## Locating the target mean nearest-neighbour distance in a screen of crystals of space group Imma

The task is to find, among 10 crystals of space group Imma, one with a mean nearest-neighbour distance of 2.6575 Å within 0.0400 Å. The mean nearest-neighbour distance is calculated with PBE in GPAW, candidate by candidate. Each candidate's mean atomic mass is known beforehand:

```
candidate  mean atomic mass (u)
TiVMn                     51.25
SrHfO3                    62.82
Sn                       118.71
Hf2GeN4                   69.38
HfVMn                     94.79
YFeCu                     69.43
ZrVMn                     65.70
ZrTaMn                   109.04
LiBiI4                   120.59
LaMnFe                    83.23
```

In earlier results for crystals of space group Imma, the mean nearest-neighbour distance is mostly larger where the mean atomic mass is higher. This is used to pick candidates.

1. The first calculation, for Hf2GeN4, gives 2.0559 Å.
2. This is too low, so next is a crystal with a higher mean atomic mass: Sn, with 118.71 u. It gives 3.0658 Å.
3. A linear estimate from the last two results places the target near a mean atomic mass of 98.77 u. The closest remaining candidate is HfVMn, at 94.79 u, which gives 2.6492 Å.

The target of 2.6575 Å is met, and the search ends with this crystal.